A value of the share of Ge replaced by Pb is sought for which HfFeGe (P-62m) has a density of 11.4 g/cm³, within 0.1 g/cm³. The density is calculated with PBEsol using GPAW. No settings other than 0, 33.3, 66.7 and 100 % are available for runs.

At 100 %, a value of 13.3 g/cm³ is obtained.
The first run was made at an extreme of the available settings, and the value obtained was too high. Only the settings on one side therefore remain, and 66.7 % is taken next. It gives 12.5 g/cm³.
A linear estimate from the last two results places the target near 21 %. The closest setting available is 33.3 %, which yields 12.2 g/cm³.
Since the target was approached but not reached, the search is continued to 0 %, where 11.5 g/cm³ is obtained.
Agreement with the target within the tolerance is reached, and the search is closed, four runs having been made.